Calculations with SevenNet-0 in SevenNet 0.13.0 were used to find at which pressure the mean nearest-neighbour distance of Al3In2P4N (R3m) came to 2.243 Å, within 0.002 Å. Only the settings 0, 2, 4 and 6 GPa were open to calculation.

The run at 0 GPa came first and gave 2.285 Å. It was known that pressure usually brings the atoms closer together. As the value was too high, 4 GPa was chosen next, and it gave 2.255 Å.

The straight line through the two most recent results crossed the target near 5.6 GPa. At 6 GPa, the nearest available setting, the result was 2.243 Å. The result at 6 GPa, 2.243 Å, met the target of 2.243 Å, which ended the search after three runs.

A record of all runs, kept in the order in which they were made, follows.

```
pressure (GPa)  mean nearest-neighbour distance (Å)
0                                             2.285
4                                             2.255
6                                             2.243
```